The aim is to find, among 12 crystals that contain aluminium, one with an effective electron mass of 0.245 mₑ to within 0.020 mₑ. Each candidate is calculated in turn with PBE in VASP.

Known values of the band gap, from earlier calculations, are as follows:

| candidate | band gap (eV) |
|---|---|
| AlGaIn2Cd2O8 (C2/m) | 1.188 |
| YSc3Al2N6 (Pm) | 1.025 |
| Al2AsP (C2) | 1.429 |
| Sr4AlSbO8 (C2/m) | 2.492 |
| AlBP2 (Pm) | 0.660 |
| LaAl2GaO6 (R3) | 3.719 |
| CaHfAl2O6 (R32) | 3.860 |
| Al4GaIn2N7 (Imm2) | 1.272 |
| Al6As3P2N (P31m) | 0.695 |
| Al3Ga5As8 (Cm) | 0.710 |
| Al2Ga6As7P (Cm) | 0.606 |
| Sc2AlInN4 (P-4m2) | 1.696 |

Among crystals that contain aluminium, a larger band gap has mostly gone with a larger effective electron mass in earlier results, and the search uses this as a guide.

We begin with Al6As3P2N, which gives 0.175 mₑ.

The result falls short of the target. We move to a larger band gap and take AlGaIn2Cd2O8 (1.188 eV), which yields 0.184 mₑ.

Since the value is below the target, we turn to Al2AsP, with a larger band gap of 1.429 eV. It returns 0.324 mₑ.

Linear estimate from the last two results: a band gap of about 1.293 eV. The nearest remaining candidate, Al4GaIn2N7 at 1.272 eV, gives 0.201 mₑ.

Status: no match found. The rule guiding the search, together with the results so far, puts the required band gap between 1.272 eV and 1.429 eV. None of the candidates not yet computed lies there. Closest result: Al4GaIn2N7, with 0.201 mₑ.